Control of the in-plane stress of CaMnFeP2 (I-4m2) by way of the biaxial strain in the (001) plane

This search looks for the biaxial strain in the (001) plane at which the in-plane stress of CaMnFeP2 (I-4m2) equals 5.48 GPa, with a tolerance of 0.60 GPa. The calculations are done with PBEsol in Quantum ESPRESSO. No setting other than -2, -1, +1 and +2 % is available for a run.

At +1 %, the starting point, the result is 2.82 GPa.

So far the result is too low. It is known that more stretching needs more tensile stress. The search therefore moves to +2 %, which gives 5.68 GPa. The search ends here, after two runs. The result is within the tolerance.